We wanted to find the biaxial strain in its plane at which PtSeS (single layer) had an electron affinity of 4.578 eV, give or take 0.010 eV. For that we ran PBEsol in VASP. Only the settings -3, -1.5, 0, +1.5 and +3 % are admissible for the calculations.

We started at 0 % and got 4.427 eV. The value so far was too low. One point could not tell us the direction, so a second run at -3 % was needed, and it gave 4.352 eV. The last move took us away from the target, so next we tried +1.5 %, on the other side. The result was 4.498 eV. A straight line through the last two runs reached the target at about +4.0 %. The nearest setting available was +3 %, and it gave 4.573 eV. So +3 % did it, with 4.573 eV.